The search here runs through 11 crystals of space group R3m, looking for a shear modulus of 38.8 GPa within 0.7 GPa. Each candidate is calculated in turn with GFN1-xTB, using tblite.

The table below lists the volume per atom of each candidate, taken from earlier calculations.

| candidate | volume per atom (Å³) |
|---|---|
| Al7AsP6 | 21.479 |
| AlIn6As3P4 | 26.195 |
| Al3In4P7 | 24.192 |
| Al2Ga5SbAs6 | 24.018 |
| AlB3P2N2 | 10.486 |
| Al5As2P3 | 21.490 |
| Ga7As2P5 | 22.905 |
| Ge5Sn2C | 22.628 |
| Al3Ga4InAs8 | 23.184 |
| Ga3InSbP3 | 24.424 |
| WS2 | 16.943 |

Among crystals of space group R3m, a larger volume per atom has mostly gone together with a lower shear modulus in earlier results, and that pattern guides the search. A calculation for AlB3P2N2 opens the search and yields 95.5 GPa. Since the value is above the target, Ge5Sn2C follows, its volume per atom of 22.628 Å³ being larger. It returns 23.5 GPa. The last two points suggest, along a straight line, a volume per atom near 20.048 Å³. Among those left, Al7AsP6 is closest at 21.479 Å³, and its result is 36.5 GPa. Since the value is below the target, WS2 follows, its volume per atom of 16.943 Å³ being smaller. It returns 38.6 GPa. The search stops at WS2, whose value of 38.6 GPa meets the target.